Search over thickness of a film with (11-20) faces for a target electron affinity in ZnCdTe2 (P3m1)

This section determines the thickness of a film with (11-20) faces required for ZnCdTe2 (P3m1) to reach an electron affinity of 3.391 eV within 0.002 eV. All runs were performed in the unnamed code at the r2SCAN level. The runs are restricted to the settings 6.6, 8.8, 11 and 13.3 Å.

The first run, at 11 Å, gave 3.483 eV. Being above the target, this value calls for a second run to show which way to go. At 8.8 Å, 3.395 eV was obtained. Since the target was approached but not reached, the setting was taken further to 6.6 Å, where 3.390 eV was obtained. This is within the tolerance of the target, and the search was ended after three runs.